The aim was to find the biaxial strain in the (001) plane at which the in-plane stress of MnFe2Ni9 (P4/mmm) came to -1.319 GPa, within 0.300 GPa. The runs used PBEsol in VASP 6.6.1. Only a fixed set of settings was available for the simulations: -1, -0.5, +0.5 and +1 %.

The search began at -1 %, which gave -2.925 GPa. The value so far was too low. Since more stretching needs more tensile stress, the next run used +0.5 %, which gave 1.320 GPa. Drawing a straight line through the two latest results suggested about -0.43 %. The nearest setting, -0.5 %, gave -1.389 GPa. With that, the target of -1.319 GPa was met, and the search stopped.